**Choosing the share of Se replaced by S that gives ZnCd3Se4 (Pmm2) a wanted band gap**

We look for the share of Se replaced by S at which ZnCd3Se4 (Pmm2) has a band gap of 0.852 eV. A deviation of up to 0.030 eV is accepted. The calculations use revTPSS in VASP 6.6.1. The crystal structures had been relaxed beforehand with a different method, PBE. The available settings are limited to 0, 25, 50, 75 and 100 %.

The search starts at 75 %. The result is 1.170 eV. The first value lies above the target. One run cannot tell which way to move. A second run at 50 % gives 0.950 eV. The last step went the right way but not far enough. The next run is at 25 %, further on. It gives 0.855 eV. The result falls inside the tolerance. The search is complete.